We want to find, among 12 crystals that contain tin, one whose formation energy is -1.70 eV/atom to within 0.08 eV/atom. Each candidate is calculated in turn with AM05 in SIESTA.

Below we list the mean atomic mass of all candidates, which is already known.

| candidate | structure | mean atomic mass (u) |
|---|---|---|
| Ge5SnPb4 | I-4 | 131.07 |
| Cd2SnTeS2 | Imm2 | 89.21 |
| Ge2SnTeS2 | Imm2 | 75.95 |
| TaRuSn2O6 | Pmm2 | 61.54 |
| InCu9Sn2 | P-6m2 | 77.01 |
| ZnSnO3 | R-3 | 46.42 |
| TaPt2SnTe8 | P2/m | 142.55 |
| ZnSnPb6Te5Se3 | Amm2 | 143.89 |
| SiGeSn2O8 | Cmm2 | 38.84 |
| Ca3SnS | Pm-3m | 54.20 |
| Ni3Ag3Sn2 | Pmm2 | 92.14 |
| SnSiO4 | Pnc2 | 35.13 |

Earlier results help here. Among crystals that contain tin, those whose mean atomic mass is higher mostly have a formation energy that is higher, and this guides the choice.

1. The first candidate is Ca3SnS, and its formation energy comes out as -1.19 eV/atom.
2. Since the result is too high, we move to SnSiO4, whose mean atomic mass of 35.13 u is lower. Its result is -2.03 eV/atom.
3. The last two results, taken along a straight line, point to a mean atomic mass of about 42.62 u. Among those left, SiGeSn2O8 with 38.84 u is nearest, and it gives -1.72 eV/atom.

It matches the target of -1.70 eV/atom, and the search stops with this crystal.